# Matching a target shear modulus within a set of crystals of three elements

The task is to find, among 12 crystals of three elements, a crystal with a shear modulus of 175.65 GPa, within 5.00 GPa. Each candidate is calculated in turn with PET-OMat-S in UPET. Earlier calculations give the mean nearest-neighbour distance of each candidate, listed below.

| candidate | structure | mean nearest-neighbour distance (Å) |
|---|---|---|
| Co2PtIr | C2/m | 2.592 |
| InNiAu2 | Pmmm | 2.879 |
| LiMgSb | P6_3mc | 2.856 |
| Ni6SbSe2 | I4mm | 2.423 |
| Ni3HgC | Pm-3m | 2.097 |
| Hf5CN4 | R-3m | 2.267 |
| Al5As4P | R3m | 2.450 |
| Si7GeC8 | R3m | 1.899 |
| Mn6FePd | Pm-3 | 2.279 |
| Al2CO | R-3m | 1.969 |
| VMn5Co4 | P4/mmm | 2.478 |
| Ge2TeS | P4/mmm | 2.882 |

For crystals of three elements, earlier results suggest a simple guide: a larger mean nearest-neighbour distance usually comes with a lower shear modulus. The search begins with Hf5CN4, which gives 147.75 GPa. We need to go up, so we try a smaller mean nearest-neighbour distance: Ni3HgC at 2.097 Å, which gives 55.27 GPa. The rule of thumb does not hold for Ni3HgC, whose result moved away from the target. Other factors besides the mean nearest-neighbour distance matter, so we carry on. Since the result is below the target, we pick a crystal with a smaller mean nearest-neighbour distance, namely Si7GeC8 (1.899 Å). It gives 177.01 GPa. This is close enough, so the search ends with this crystal after three runs.